Which of 10 crystals of space group C2/m has a minimum direct gap of 1.6 eV, within 0.1 eV? We calculate the minimum direct gap for one candidate at a time, with r2SCAN+rVV10 in the unnamed code.

For each candidate, the mean nearest-neighbour distance comes from earlier calculations. They are listed here.

<table>
<tr><th>candidate</th><th>mean nearest-neighbour distance (Å)</th></tr>
<tr><td>ScIn2Cu3O6</td><td>1.9057</td></tr>
<tr><td>Y2Si2O7</td><td>1.7380</td></tr>
<tr><td>YNbO4</td><td>1.9667</td></tr>
<tr><td>Sc4BN5</td><td>2.0737</td></tr>
<tr><td>Na2GaCoO4</td><td>2.0407</td></tr>
<tr><td>AlIn6N7</td><td>2.2071</td></tr>
<tr><td>HfSeS</td><td>2.5789</td></tr>
<tr><td>Sr2Sb2S3O2</td><td>2.3212</td></tr>
<tr><td>Y6AlN7</td><td>2.3180</td></tr>
<tr><td>PbSbS2Br</td><td>2.7153</td></tr>
</table>

Earlier results give a useful hint, at least for crystals of space group C2/m. The mean nearest-neighbour distances and minimum direct gaps mostly move in opposite directions. So a candidate with a larger mean nearest-neighbour distance likely has a smaller minimum direct gap.

First up is HfSeS, with a minimum direct gap of 1.1 eV. That is too low. So the next crystal should have a smaller mean nearest-neighbour distance. We pick Y6AlN7, with 2.3180 Å. It gives 1.1 eV. That falls short. Next is AlIn6N7, whose mean nearest-neighbour distance is smaller at 2.2071 Å. The calculation yields 1.6 eV. That matches the target of 1.6 eV. The search ends here, after three runs.